## Zr2TeS3 (P3m1): finding the biaxial strain in the (0001) plane that gives a chosen in-plane stress

The question here is at which biaxial strain in the (0001) plane the in-plane stress of Zr2TeS3 (P3m1) reaches 3.2 GPa, within 0.4 GPa. We answer it with PBE+D3(BJ) calculations in the unnamed code. We were able to run the calculations at -3, -1.5, +1.5 and +3 %, and at no other settings.

We begin at −3 %, which yields −4.1 GPa. With the value too low, the choice of the next setting follows from the fact that more stretching needs more tensile stress. Accordingly, +1.5 % is tried next, and it yields 1.8 GPa. Based on a linear estimate through the last two runs, the target should lie at about +2.6 %. At +3 %, the nearest available setting, the result is 3.4 GPa. This lies within the tolerance, which completes the search.